## Searching among films that contain bismuth for a given work function

Among 11 films that contain bismuth, we look for one whose work function is 4.2 eV, to within 0.1 eV. Each candidate is calculated in turn with PBE, using Quantum ESPRESSO 7.5.

For each candidate, the mean nearest-neighbour distance is already known from previous calculations, and the table below gathers them.

```
candidate	crystal structure	film	mean nearest-neighbour distance (Å)
BaHfBiSb(11-20)	R3m	6.6 Å	3.04
La2BiO2(100)	I4/mmm	4.1 Å	2.52
NaYBi(100)	I4/mmm	9.0 Å	3.17
Ga3In3Bi4As2(001)	–	15 Å, As at the surface	2.93
YBi(001)	rock salt	9.5 Å	3.11
PbBi(110)	P4/mmm	15.0 Å	3.43
TlBi(110)	zinc blende	12.4 Å	3.01
PdBi2(001)	C2/m	22.4 Å	2.86
AlInBi2(11-20)	R-3m	6.4 Å	2.93
ZnRh2Bi(10-10)	–	7 Å, Zn at the surface	2.61
SrLaBi(100)	I4/mmm	9.8 Å	3.36
```

The choice is guided by what earlier results show for films that contain bismuth: a larger mean nearest-neighbour distance usually comes with a smaller work function.

1. For Ga3In3Bi4As2(001), the first candidate, the calculation gives a work function of 5.0 eV.
2. To bring the value down, we move to a larger mean nearest-neighbour distance and take SrLaBi(100), at 3.36 Å. The calculation gives 2.8 eV.
3. Joining the last two results by a straight line, we expect the target at a mean nearest-neighbour distance of about 3.09 Å. Among those left, YBi(001) (3.11 Å) is nearest and gives 3.8 eV.
4. A straight line through the last two points meets the target at a mean nearest-neighbour distance of about 3.01 Å. The nearest candidate left, TlBi(110) with 3.01 Å, gives 4.2 eV.

This crystal is therefore the one we were looking for.